Finding the pressure that gives HfTiMo2 (P2/m) a desired density

Here the question is at which pressure the density of HfTiMo2 (P2/m) comes to 10.473 g/cm³ (within 0.020 g/cm³). Calculations with PBEsol in GPAW provide the answer. Runs are available at 0, 1.5, 3, 4.5 and 6 GPa and at no other settings.

The first run, at 3 GPa, gives 10.643 g/cm³. The value so far is too high. Since pressure raises the density, the next run moved to 1.5 GPa, which gave 10.559 g/cm³. Following a straight line through the two most recent runs, we expect the target around 0.0 GPa. At 0 GPa, the nearest available setting, we obtain 10.473 g/cm³. The result falls within the tolerance, so this setting is the one we keep.